The aim is to find, among 9 crystals that contain germanium, one with a bulk modulus of 75 GPa, within 6 GPa. Candidates are calculated one after the other with PBEsol+D3 in SIESTA. Each candidate has a mean nearest-neighbour distance from earlier calculations. These are listed below.

<table>
<tr><th>candidate</th><th>mean nearest-neighbour distance (Å)</th></tr>
<tr><td>MgGa2GeN4 (Pmm2)</td><td>1.89</td></tr>
<tr><td>MgGeN2 (R-3m)</td><td>2.09</td></tr>
<tr><td>MgGeN2 (P3m1)</td><td>1.88</td></tr>
<tr><td>CsNaGeBr6 (F-43m)</td><td>2.70</td></tr>
<tr><td>Ca6GeSnO2 (Fm-3m)</td><td>2.54</td></tr>
<tr><td>ZnGeBr6 (R3)</td><td>2.53</td></tr>
<tr><td>CsNaGeF6 (F-43m)</td><td>2.03</td></tr>
<tr><td>Ca3GeO (Pm-3m)</td><td>2.52</td></tr>
<tr><td>MgCdGe2P4 (I-4)</td><td>2.38</td></tr>
</table>

The search is guided by earlier results for crystals that contain germanium, in which a larger mean nearest-neighbour distance mostly came with a lower bulk modulus. First, MgGa2GeN4 is calculated. Result: 160 GPa. Too high. A crystal with a larger mean nearest-neighbour distance is chosen, MgCdGe2P4 (2.38 Å), and gives 75 GPa. This crystal is the one sought, and the search stops after two runs.